Target: a lattice parameter a of 4.2268 Å for CO2 (P6_222), with a tolerance of 0.0040 Å. The setting to vary is the pressure, and the calculations use AM05 in VASP 6.6.1. Only the settings 0, 3, 6, 9 and 12 GPa are available, so the search is limited to these values.

First setting: 0 GPa. Result: 4.2637 Å.

Because pressure usually shortens the lattice parameters and the current value is too high, the next setting to try is 3 GPa. This yields 4.2436 Å.

From the last two runs, a linear estimate points to 5.5 GPa. Rounding to the nearest available setting, we run at 6 GPa and obtain 4.2241 Å.

That result is close enough to the target of 4.2268 Å, and we stop after three runs.